Target band gap for AlGa2N3 (P3m1) and the strain along [0001] under uniaxial stress that yields it

This entry searches for the strain along [0001] under uniaxial stress at which AlGa2N3 (P3m1) has a band gap of 2.33 eV, within 0.01 eV. All runs use LDA in CP2K 2026.2. Runs are available only at 0, +0.8, +1.6 and +2.4 %.

First run: 0 %, giving 2.47 eV.

The first run sat at an extreme setting and came out too high. That leaves settings on one side only. +0.8 % is next. It gives 2.40 eV.

A linear estimate from the last two runs puts the target at about +1.60 %. The next run is at +1.6 %, the nearest setting. Result: 2.33 eV.

That is close enough to 2.33 eV. Search done after three runs.